A search was made for the share of Cs replaced by K at which the lattice parameter a of CsF (rock salt) equals 5.2993 Å to within 0.0300 Å, using PET-OMAD-S as implemented in UPET 0.3.1. Only the settings 0, 25, 50, 75 and 100 % can be examined, as the runs are restricted to these values.

The search begins at 75 %, where the value is 5.5345 Å.

The result lies above the target. To find out which way to go, a further run at 50 % was performed, which gives 5.7022 Å.

The value moved away from the target, and the search therefore turns to 100 %, on the opposite side, yielding 5.3093 Å.

That result falls within the tolerance, which brought the search to an end.